This section seeks the thickness of a film with (100) faces that brings the band gap of SnO2 (P4_2/mnm) to 1.751 eV, within 0.020 eV. The calculations are done with LDA in VASP. Before these calculations, all structures were relaxed with PBEsol. Only the settings 4.8, 7.2, 9.5 and 11.9 Å were available for the runs.

A first run is made at 7.2 Å and gives 1.589 eV. Since the value is too low and one run alone cannot show the direction, a second run follows at 9.5 Å, giving 1.548 eV. With the last step in the wrong direction, 4.8 Å on the other side comes next, giving 1.758 eV. This is within the tolerance, so the search ends here.